We are given 14 crystals that contain titanium and need one with a longitudinal speed of sound of 6.533 km/s, to within 0.100 km/s. Candidates are calculated one by one using SevenNet-0 in SevenNet. The mean nearest-neighbour distance of each candidate is known from earlier calculations and is listed in the table below.

```
candidate      structure  mean nearest-neighbour distance (Å)
Ti2MnCdO6             R3                               1.9508
ZrTiMoN3            I4mm                               2.1293
TiCrC               P3m1                               2.0289
LaTiAl2O6         P4/mmm                               1.9866
Ti2ZnCdO6             R3                               1.9404
Hf6TiC7             R-3m                               2.2997
Ba3TiTa2O9         P-3m1                               2.2068
HfTiCu3           P2_1/m                               2.6091
HfTi2N3           I4/mmm                               2.1265
TiTaO4            P2_1/c                               2.0085
SrLaTiAlO6         F-43m                               2.0831
HfTiCN            P4/mmm                               2.2173
HfTiSiGeO8         I-4m2                               1.7630
TiPtGe      half-Heusler                               2.5945
```

Among crystals that contain titanium, earlier results show that the longitudinal speed of sound is mostly lower where the mean nearest-neighbour distance is larger. This rule guides the search. The first candidate is Ba3TiTa2O9, whose longitudinal speed of sound comes out as 5.826 km/s. As the value falls short of the target, the next candidate should have a smaller mean nearest-neighbour distance. This is TiCrC, at 2.0289 Å, which gives 6.606 km/s. This is the crystal we were looking for, so the search ends.